Searching among films that contain nickel for a target net spin moment per atom

The search covers 8 films that contain nickel, of which one with a net spin moment per atom of 0.71 μB, to within 0.06 μB, is required. Each candidate is calculated individually with PBEsol in FLEUR. The geometries were not optimised in this step, having previously been relaxed with LDA.

The table below lists the density of states near the Fermi level of each candidate, taken from earlier calculations.

\begin{tabular}{lrrr}
\hline
candidate & crystal structure & film & DOS within 0.2 eV of the Fermi level (states/eV per atom) \\
\hline
Ni5Pd2(111) & – & 14 Å, Pd at the surface & 1.405 \\
MnZn2Ni(110) & P4/mmm & 7.4 Å & 0.680 \\
Ni5Ru2(111) & – & 14 Å, Ru at the surface & 1.522 \\
Ni2CuPt2Ir(001) & – & 12 Å, Ir at the surface & 1.445 \\
Fe2CoNi(110) & P4/mmm & 6.8 Å & 1.242 \\
MnFe2Ni(110) & P4/mmm & 3.4 Å & 1.351 \\
Fe2Ni5(111) & – & 14 Å, Fe at the surface & 1.396 \\
CoNi2CuPt2(001) & – & 12 Å, Co at the surface & 1.281 \\
\hline
\end{tabular}

For films that contain nickel, earlier results suggest that a higher density of states near the Fermi level usually accompanies a smaller net spin moment per atom, and the candidates are chosen with this in mind.

1. Ni5Pd2(111) is calculated first and gives 0.50 μB.
2. To raise the result, the search moves to a lower density of states near the Fermi level, selecting CoNi2CuPt2(001) (1.281 states/eV per atom). The value obtained is 0.54 μB.
3. A linear estimate from the last two results suggests a density of states near the Fermi level of roughly 0.754 states/eV per atom. Among the candidates left, MnZn2Ni(110) (0.680 states/eV per atom) is nearest, and its calculation yields 0.70 μB.

The result matches the target of 0.71 μB, so this crystal is the one sought.